Tuning the band gap of ZrHfSe4 (single layer) by biaxial strain in its plane

For ZrHfSe4 (single layer), which biaxial strain in its plane gives a band gap of 0.54 eV within 0.01 eV? Calculations with PBEsol in GPAW decide. The admissible settings are 0, +0.8, +1.6 and +2.4 %, and no others.

First run, at 0 %: 0.34 eV.

Since the first run already sat at an end of the range and came out too low, every remaining candidate lies on one side of it. Next: +1.6 %. Result: 0.54 eV. The target is 0.54 eV, and this result is within the tolerance. Total: two runs.